Calculations with G0W0@LDA in ABINIT 10.8.3 search 10 crystals that contain sulfur for a band gap of 4.56 eV, within 0.10 eV. One candidate is calculated at a time. The crystal structures had been relaxed with PBEsol before these calculations.

The mean atomic mass of each candidate is already known. It is listed below.

```
candidate	mean atomic mass (u)
Li4SO (P-43m)	13
Mg2Ag2CS (P4mm)	51
Cd2TeS (P-4m2)	96
KLiS (P4/nmm)	26
ZnCdSeS (P3m1)	72
BaZrS3 (P3m1)	65
RbLiS (P4/nmm)	41
NaLiS (P4/nmm)	21
Sr2SeS (P4/mmm)	72
Na2Mg2CS (P4mm)	23
```

In crystals that contain sulfur, the mean atomic mass and the band gap mostly move in opposite directions, as earlier results show. Those with a higher mean atomic mass thus tend to have a smaller band gap. This guided the search.

First, Cd2TeS is tried. It gives a band gap of 1.16 eV. This lies below the target. A lower mean atomic mass is needed. RbLiS has 41 u and gives 4.57 eV. This is the crystal that was looked for. No further crystals were checked.